Finding the biaxial strain in the (100) plane that gives AlIn2N3 (Cmc2_1) a target band gap

The question is at which biaxial strain in the (100) plane the band gap of AlIn2N3 (Cmc2_1) reaches 0.93 eV, within 0.01 eV. This is answered by calculations with PW91 in VASP 6.6.1. Apart from -2.4, -1.6, -0.8 and 0 %, no settings are accessible to the runs.

The first run, at 0 %, gives 0.89 eV.

A result that is too low at the edge of the range leaves only one direction open. Accordingly, −0.8 % was chosen next, giving 0.94 eV.

With this, the tolerance is satisfied and the search was stopped.